### Target volume per atom of PdTeSe (P3m1): search over biaxial strain in the (0001) plane

Runs with PBE+D3(BJ) in VASP determine at which biaxial strain in the (0001) plane the volume per atom of PdTeSe (P3m1) comes to 21.164 Å³, within 0.040 Å³. The settings open to calculation are -1.5, 0, +1.5 and +3 %, and no others.

The search starts at +3 %, with a result of 21.931 Å³. The current value is too high. It is known that stretching a crystal usually gives it more volume. The next setting is therefore 0 %, giving 21.449 Å³.

A linear estimate through the last two results gives about -1.8 %. Nearest available is -1.5 %: 21.181 Å³. This is within the tolerance. The search is complete after three runs.